Target: a band gap of 1.1 eV, within 0.1 eV. Candidates: 12 crystals that contain beryllium. Method: PBEsol in ABINIT, one candidate per run.

Earlier calculations give the formation energy of each candidate:

| candidate | formation energy (eV/atom) |
|---|---|
| Be4TeO7 (F-43m) | −2.205 |
| CaBe2P2 (P-3m1) | −0.767 |
| Be3Te2S (Cc) | −0.551 |
| Zn2BeS3 (R3m) | −0.885 |
| MgBe2P2 (P-3m1) | −0.497 |
| ZnBe3SO3 (Pm) | −1.912 |
| LiBeN (P2_1/c) | −0.954 |
| Be4TeSe3 (P-43m) | −0.660 |
| Be2HgP2 (P-3m1) | −0.017 |
| Be2PbP2 (P-3m1) | −0.133 |
| BeCdSeS (R3m) | −0.592 |
| MgBeSe2 (P3m1) | −0.908 |

The search is guided by earlier results for crystals that contain beryllium, in which a higher formation energy mostly came with a smaller band gap. The first candidate is Be2PbP2. Its band gap comes out as 0.0 eV. Below target, so the next candidate is MgBeSe2, with a lower formation energy of −0.908 eV/atom. It gives 2.6 eV. By a linear estimate, the target corresponds to a formation energy of about −0.461 eV/atom. Among the remaining crystals, MgBe2P2 at −0.497 eV/atom is closest. It gives 0.6 eV. Linear estimate from the last two results: a formation energy of about −0.600 eV/atom. The closest remaining candidate is BeCdSeS, at −0.592 eV/atom. Result: 1.1 eV. The crystal meets the criterion, so no further candidate is needed. Total: four runs.